ZrSiO4 (P2/c): determination of the pressure that yields a target lattice parameter b

The target is a lattice parameter b of 5.3450 Å for ZrSiO4 (P2/c), with an accepted deviation of 0.0008 Å. The required pressure is found from a series of PET-MAD-S 1.6 calculations in UPET. Only the settings 0, 1.5, 3 and 6 GPa are available for runs.

The first run is made at 0 GPa and gives 5.3500 Å. The next setting is 3 GPa, since the value so far is too high and pressure usually shortens the lattice parameters. The run with 3 GPa returns 5.3426 Å. A linear estimate places the target at about 2.0 GPa. Since 1.5 GPa is the nearest setting available, the next run is made there, with a result of 5.3465 Å. The search ends without a match. Between 1.5 GPa and 3 GPa, which are neighbours among the available settings, the target of 5.3450 Å is crossed, yet both results fall outside the tolerance. 1.5 GPa comes closest, giving 5.3465 Å. Linear interpolation places the target at about 2.1 GPa.